This search looked for the pressure that gave SnPb4Se2S3 (I4/mmm) a lattice parameter c of 29.870 Å, within 0.030 Å. The lattice parameter c was calculated with AM05, using VASP. We were able to run the calculations at 0, 1, 2 and 4 GPa and at no other settings.

A first run was made at 2 GPa. It gave 29.507 Å. At this point the value was too low. From physics, pressure usually shortens the lattice parameters. Following this, 0 GPa was run next and gave 29.870 Å. This result was close enough to the target of 29.870 Å, and the search was stopped after two runs.